## A wanted formation energy within a set of crystals of space group R3m

The task is to find, among 11 crystals of space group R3m, one whose formation energy is -0.83 eV/atom to within 0.03 eV/atom. Each candidate is calculated in turn with PBEsol in VASP 6.6.1. We do know one thing in advance: the mean atomic mass of each candidate, listed below.

| candidate | mean atomic mass (u) |
|---|---|
| TaNbCo9Mo | 75.02 |
| Mg2Zn2CdSe5 | 68.66 |
| HfNbC | 94.47 |
| Mg2BiCl | 73.26 |
| MgHgPBr | 83.94 |
| ZrTaNbVC4 | 58.01 |
| AlGa2In2N5 | 46.61 |
| TaMoSiC | 79.25 |
| In2Au2C3 | 94.23 |
| CsLiTa2O6 | 59.77 |
| TaVWC2 | 87.95 |

The search is guided by a trend seen in earlier results for crystals of space group R3m, where a higher mean atomic mass mostly goes with a higher formation energy. The first candidate is Mg2BiCl, and its formation energy comes out as -0.58 eV/atom. That is too high, so we turn to a crystal with a lower mean atomic mass: Mg2Zn2CdSe5, with 68.66 u. It gives -0.84 eV/atom. This crystal meets the target of -0.83 eV/atom within the tolerance, so it is the one we were looking for. The search took two runs.